To find the biaxial strain in the (100) plane that gives AlGa3O6 (Cm) a band gap of 2.52 eV (within 0.01 eV), I ran Quantum ESPRESSO with PBE at several settings. We can only run it at -2.4, -1.6, -0.8 and 0 %.

The starting point was -0.8 %, which gave 2.58 eV. The value was too high. With one point I didn't know the direction, so I tried -1.6 %. That gave 2.64 eV. From the last two runs, a linear estimate gives roughly 0.00 %. So I ran 0 %, the nearest setting. That gave 2.52 eV. This lies within the tolerance of the target. The search took three runs.